## Matching a target density among crystals of space group P4/mmm that contain palladium

The question was which of 8 crystals of space group P4/mmm that contain palladium had a density of 7.333 g/cm³, within 0.300 g/cm³. The density was calculated for one candidate at a time with WC in SIESTA. Each candidate's mean atomic mass had been known before the search and is given here.

| candidate | mean atomic mass (u) |
|---|---|
| FePd | 81.1 |
| In4AuPd | 127.1 |
| CoPd | 82.7 |
| LiScPd2 | 66.2 |
| AuPd | 151.7 |
| ZnPd | 85.9 |
| MgPd | 65.4 |
| PdPt | 150.8 |

Earlier results for crystals of space group P4/mmm that contain palladium showed that those with a higher mean atomic mass mostly had a higher density, and this guided the choice of candidates. The search began with MgPd, which gave 6.918 g/cm³. Since the value fell short of the target, the next candidate was LiScPd2, with a higher mean atomic mass of 66.2 u. Its result was 7.235 g/cm³. The crystal therefore met the requirement, and the search stopped here.